# Tuning the density of Zr5HfN6 (C2/m) by biaxial strain in the (100) plane

Goal: the biaxial strain in the (100) plane at which the density of Zr5HfN6 (C2/m) reaches 8.389 g/cm³, within 0.020 g/cm³. Calculations use PET-OMAD-S in UPET. The choice is limited to -1, 0, +1 and +2 %. Runs at other settings are not possible.

Run 1, at 0 %: 8.494 g/cm³. Current value: too high. Since stretching a crystal usually lowers its density, the search moves toward +1 %. The run at +1 % gives 8.387 g/cm³. The target was 8.389 g/cm³. This result is within the tolerance. No further runs are needed.